At which share of S replaced by Br does the maximum gap near the Fermi level of ZnS (zinc blende) reach 2.033 eV, within 0.030 eV? Calculations with PBEsol in VASP 6.6.1 answer this question. Only the following settings are available for the runs: 0, 6.25, 12.5 and 25 %.

With the first setting, 0 %, the value is 2.087 eV. Because the opening run already used the outermost setting and came out too high, the search could move in one direction only. The next run used 6.25 %, with the result 1.946 eV. Although 2.033 eV lies between the results for 0 % and 6.25 %, two neighbouring settings, neither is within the tolerance, and the search stops without a match. The nearer is 0 %, giving 2.087 eV. Linear interpolation between them reaches the target at about 2.4 %.